Here we have 9 crystals of space group P6_3/mmc that contain nitrogen, and we want the one whose shear modulus is 134 GPa, within 2 GPa. We'll compute shear modulus candidate by candidate with PBEsol in the unnamed code.

Let's start from what we have: the formation energy of every candidate, known from earlier calculations.

| candidate | formation energy (eV/atom) |
|---|---|
| Ti3InN2 | -1.4489 |
| MgWN2 | -1.0539 |
| ZnMoN2 | -0.4082 |
| Ti2AlN | -1.2921 |
| Ti3GaN2 | -1.5342 |
| YTaN2 | -1.6269 |
| Ti3AlN2 | -1.5059 |
| HfNbN2 | -1.5172 |
| V2InN | -0.7309 |

For crystals of space group P6_3/mmc that contain nitrogen, a higher formation energy has mostly gone with a lower shear modulus in earlier results, so that's a useful guide here. First up is HfNbN2: 143 GPa. Since the result is above the target, we pick Ti3InN2 with its higher formation energy of -1.4489 eV/atom. That gives 120 GPa. Too low. Next is Ti3AlN2, whose formation energy is lower at -1.5059 eV/atom, and it gives 135 GPa. That's within the tolerance of the target, so we have found our crystal.